We search 10 crystals of four elements for a minimum direct gap of 4.215 eV, allowing 0.200 eV. One candidate at a time is calculated with GLLB-SC in GPAW. The structures used here come from an earlier relaxation with PBE. The table below lists the mean atomic mass of every candidate, known beforehand.

```
candidate    structure  mean atomic mass (u)
Si2GeSnO8           P1                  31.3
InCuGeS4           I-4                  54.2
YGa2InO6            Cm                  43.9
Mg2Cd2TeSe3         Cm                  79.7
ZrHfPb2O6         Pmm2                  78.0
Cd8Te3Se4S        P3m1                 101.9
TiCdCu2Te4       I-42m                  99.7
YBe2N2Cl         P-6m2                  28.4
Y2GaInN4         P-42m                  52.3
Al3As2PO12          C2                  25.2
```

Guide for the search: in earlier results for crystals of four elements, a higher mean atomic mass mostly came with a smaller minimum direct gap.

The calculation for Al3As2PO12, the first candidate, gives 7.347 eV.

Above the target: the next choice is InCuGeS4, with a higher mean atomic mass of 54.2 u, giving 2.465 eV.

A straight line through the last two results puts the target at a mean atomic mass of about 43.8 u. Of the remaining candidates, YGa2InO6 comes nearest, at 43.9 u, and gives 4.191 eV.

This is the crystal sought. It was found after three runs.